The aim is to find the strain along [0001] under uniaxial stress at which the mean nearest-neighbour distance of Nb2Si3C5 (R3m) reaches 1.946 Å, within 0.001 Å. This is determined from PBEsol calculations in VASP 6.6.1. The available settings are limited to -2, -1, 0, +1 and +2 %.

The search begins at 0 %, which gives 1.939 Å.
The value so far is too low. Since stretching a crystal usually moves its atoms apart, the next setting is +1 %, which gives 1.943 Å.
A straight line through the last two runs reaches the target at about +1.7 %. The nearest available setting is +2 %, which gives 1.946 Å.
With this result the target of 1.946 Å is met within the tolerance, after three runs in total.